**Finding the share of O replaced by S at which ZnPt3O6 (Cmmm) reaches a set lattice parameter c**

This search finds the share of O replaced by S that gives ZnPt3O6 (Cmmm) a lattice parameter c of 3.307 Å, within 0.020 Å. Each run is a PBE calculation in the unnamed code. Calculations are available only at 0, 16.7, 66.7 and 100 %.

At 66.7 %, the first run yields 3.488 Å. This is too high, and a single run does not show which way to go. A second run at 0 % gives 3.212 Å. By a linear estimate the target lies at about 23 %. The run at 16.7 %, the nearest setting, gives 3.307 Å. The value falls within the tolerance, and no further runs are needed.